For ZnCd3Se2S2 (Cm), the electron affinity depends on the thickness of a film with (010) faces. Runs with LDA in CP2K find the thickness of a film with (010) faces that gives 4.48 eV, within 0.03 eV. Before these calculations, the structures had been relaxed with PBE. Calculations can be done at 4.2, 6.3, 8.4 and 10.4 Å and at no other setting.

Start at 6.3 Å. The run gives 4.34 eV. The value is too low. One run does not show the direction. A second run at 10.4 Å gives 4.59 eV. Since the target lies between the results at 6.3 Å and 10.4 Å, the next run is at 8.4 Å. It gives 4.50 eV. The result is close enough to the target. No further run is needed.